Which of 17 crystals of space group I-4 has a band gap of 6.20 eV, within 0.20 eV? We calculate the band gap one candidate at a time with HSE06@PBE in GPAW. Before these calculations, the crystal structures were relaxed with r2SCAN. Known values of mean atomic mass for all candidates:

```
candidate	mean atomic mass (u)
Si9Pb	46
HfSi5N8	31
In2CdS4	67
BaCaGe2H4O8	28
Al2CdS4	42
BeTeO4	33
AlGaAg2Te4	103
NaLaZrHfO6	53
ZnAlGaSe4	68
BSbO4	33
ZrHfSiGeO8	42
SnSiO4	35
HfSi2SnO8	40
Na2SrSiS4	36
Zr2SiGeO8	34
Be4HgTe5	87
Si9Sn	37
```

For crystals of space group I-4, earlier results mostly pair a higher mean atomic mass with a smaller band gap. Candidates are picked with this in mind.

First up is NaLaZrHfO6: 5.88 eV.

Below target, so we choose a lower mean atomic mass. Al2CdS4 (42 u) gives 3.86 eV.

Against expectation, Al2CdS4 took the value away from the target. Clearly more than mean atomic mass matters here, and the search goes on. With the result too low, we turn to BaCaGe2H4O8, which has a lower mean atomic mass (28 u). Result: 6.05 eV.

The search is therefore over: this crystal meets 6.20 eV.